Protocol: setting the volume per atom of PbTiO3 (cubic perovskite) through the pressure

At which pressure does the volume per atom of PbTiO3 (cubic perovskite) reach 11.456 Å³, within 0.030 Å³? This is answered by calculations with LDA in CP2K 2026.2. The possible settings for a run are limited to 0, 2.5, 5 and 10 GPa, so the answer has to be found among these values.

Run 1 is made at 0 GPa. It gives 11.714 Å³.

The value so far is too high. Since pressure lowers the volume per atom, the next run moves to 2.5 GPa, which gives 11.578 Å³.

The last two runs, joined by a straight line, point to roughly 4.7 GPa. The closest setting that can be used is 5 GPa, and it yields 11.449 Å³.

With this the target of 11.456 Å³ is met within the tolerance, and the search is complete.